I sought the share of P replaced by Sb at which the mean nearest-neighbour distance of Al5AsP4 (I-4) comes to 2.425 Å with a tolerance of 0.010 Å, running PBE calculations in VASP at several settings. Calculations are available only at the following settings: 0, 25, 50, 75 and 100 %.

A first calculation at 100 % yields 2.598 Å. I began at one end of the range of settings, and the result there was too high. All remaining candidates lie on the opposite side, so the second run uses 75 %. It gives 2.508 Å. A straight line through the last two runs reaches the target at about 52 %. The nearest available setting is 50 %, and there I obtain 2.463 Å. From the last two runs, a linear estimate puts the target at roughly 29 %. At 25 %, the nearest available setting, the result is 2.426 Å. This meets the target of 2.425 Å within the tolerance, which concludes the search.